# A search among crystals that contain palladium for a given volume per atom

We want to find, among 11 crystals that contain palladium, one whose volume per atom is 11.54 Å³ to within 0.30 Å³. Each candidate is calculated in turn with PBEsol in SIESTA 5.4.2.

We already have the mean atomic mass for all candidates, and it is listed here.

```
candidate          mean atomic mass (u)
Ni2PdPtGe4 (Pm)                    88.7
Ni4AgPdSn2 (R3m)                   85.8
SrPd2O6 (P-31m)                    44.1
CuPd3 (Pmmm)                       95.7
In3Pd2 (P-3m1)                    111.5
Mn3PdN (Pm-3m)                     57.0
AgAuPdSn2 (P3m1)                  129.7
CdPdO2 (Pmna)                      62.7
PdPtSn2 (Pmn2_1)                  134.7
Co3PdPt2O6 (C2/m)                  64.1
ZrPdF6 (R-3)                       39.0
```

Since earlier results for crystals that contain palladium show that those with a higher mean atomic mass mostly have a larger volume per atom, we let the mean atomic mass guide which candidate comes next. For Ni4AgPdSn2, the first candidate, the calculation yields 14.21 Å³. The target lies below this value. The next crystal should have a lower mean atomic mass, and Mn3PdN, at 57.0 u, is chosen. Its result is 11.60 Å³. With this result the search is complete, as this crystal is the one we set out to find.